The aim was a volume per atom of 22.389 Å³ for Ga5As4P (R3m), within 0.030 Å³, by varying the biaxial strain in the (0001) plane. Calculations used r2SCAN in VASP 6.6.1. Only 0, +0.5, +1 and +1.5 % are available as settings for the runs.

The run at 0 % gives 22.224 Å³. It is known that stretching a crystal usually gives it more volume. The result so far was too low, so the next setting was +0.5 %. This gave 22.396 Å³.

This lies within the tolerance, which ends the search after two runs. An interpolation between the runs places exactly 22.389 Å³ at about +0.480 %.